At what share of Ti replaced by Hf does the Debye temperature of TiC (rock salt) reach 673.5 K, within 20.0 K? We answer this with calculations using PET-OMAD-S in UPET 0.3.1. Only the following settings are available for runs: 0, 25, 50, 75 and 100 %.

The run at 100 % comes first and gives 502.7 K. An initial calculation at the limit of the range gave a value below the target. Only settings in one direction are therefore left, and 75 % follows with 545.9 K. From a straight line through the last two points we estimate 1 %. The closest setting available is 0 %, giving 862.4 K.

Drawing a straight line through the last two results, we expect the target near 45 %. We run at 50 %, the closest setting available, and obtain 611.8 K. The target lies between the results at 0 % and 50 %, so we try 25 %, which lies between them. It gives 672.5 K. This result is close enough to the target of 673.5 K, and we stop here after five runs.